**Selecting one of the crystals of four elements by its mean nearest-neighbour distance**

The question here is which of 16 crystals of four elements has a mean nearest-neighbour distance of 2.71 Å, to within 0.01 Å. I calculated the mean nearest-neighbour distance of the candidates one after another with PBE+D3(BJ), using GPAW 26.7.0. The candidates and their known mean atomic masses are shown in the table below.

```json
[
  {"candidate": "SiSnSe2S2 (Pm)", "mean atomic mass (u)": 61},
  {"candidate": "HfReSe2S2 (P3m1)", "mean atomic mass (u)": 98},
  {"candidate": "AlGaIn2Sb4 (P-4m2)", "mean atomic mass (u)": 102},
  {"candidate": "CdMoTeO6 (P-42_1m)", "mean atomic mass (u)": 48},
  {"candidate": "AlAuPBr (R3m)", "mean atomic mass (u)": 84},
  {"candidate": "CdHgPCl (R3m)", "mean atomic mass (u)": 95},
  {"candidate": "Ti2VSe4S2 (P3m1)", "mean atomic mass (u)": 59},
  {"candidate": "WMoTe2S2 (Cm)", "mean atomic mass (u)": 100},
  {"candidate": "V2ReWS8 (P-6m2)", "mean atomic mass (u)": 61},
  {"candidate": "Ti2ReWS8 (P3m1)", "mean atomic mass (u)": 60},
  {"candidate": "Bi3Sb3Te4Se2 (P3m1)", "mean atomic mass (u)": 138},
  {"candidate": "NbW3Se4S4 (P3m1)", "mean atomic mass (u)": 91},
  {"candidate": "ZrTaTeS3 (P3m1)", "mean atomic mass (u)": 83},
  {"candidate": "VW2MoS8 (P-6m2)", "mean atomic mass (u)": 64},
  {"candidate": "Ta2PdSe3S3 (Cm)", "mean atomic mass (u)": 89},
  {"candidate": "Ga6Te2Se3S (P321)", "mean atomic mass (u)": 79}
]
```

I chose candidates using a trend seen in earlier results for crystals of four elements: those with a higher mean atomic mass mostly also have a larger mean nearest-neighbour distance.

The first candidate was WMoTe2S2, for which I obtained a mean nearest-neighbour distance of 2.51 Å.

With the result too low, I selected Bi3Sb3Te4Se2, which has a higher mean atomic mass of 138 u. It yielded 2.99 Å.

The result lies above the target, which calls for a lower mean atomic mass. I took AlGaIn2Sb4, at 102 u, and its calculation gave 2.71 Å.

This agrees with 2.71 Å within the tolerance, so no further candidates needed to be examined.